# Finding the share of Te replaced by S at which BeTe (zinc blende) reaches a target density

For BeTe (zinc blende), a density of 4.128 g/cm³ is wanted, within 0.100 g/cm³. The share of Te replaced by S that gives it is found from PET-OMAD-S calculations in UPET 0.3.1. Only the settings 0, 25, 50, 75 and 100 % are available for runs.

First, 75 % is tried. It gives 3.364 g/cm³. This is too low. From one run, the direction is not known. So a second run is made at 25 %. It gives 4.687 g/cm³. The last two runs are joined by a straight line. It meets the target at about 46 %. At 50 %, the nearest setting, 4.112 g/cm³ is found. The tolerance is met, so no further runs are needed.

The following table shows all runs described so far. Earlier runs are placed first.

```
share replaced (%)  density (g/cm³)
75                            3.364
25                            4.687
50                            4.112
```